To find out which pressure brought the lattice parameter a of Ti4FeS8 (C2/m) to 10.7206 Å (within 0.0200 Å), I did a series of calculations in SIESTA 5.4.2 with PBEsol. The set of settings open to calculation was 0, 2.5, 5 and 10 GPa, and nothing else.

Starting at 0 GPa, I got 10.9123 Å. With the result too high, I used the fact that pressure usually shortens the lattice parameters to pick the side of the next step. 2.5 GPa gave 10.8126 Å.

The last two runs, joined by a straight line, pointed to about 4.8 GPa. The closest setting I could use was 5 GPa, and it gave 10.7291 Å. With that run inside the tolerance, the search was complete after three runs.

For reference, these were all the runs, in the order they were done:

```
pressure (GPa),a (Å)
0,10.9123
2.5,10.8126
5,10.7291
```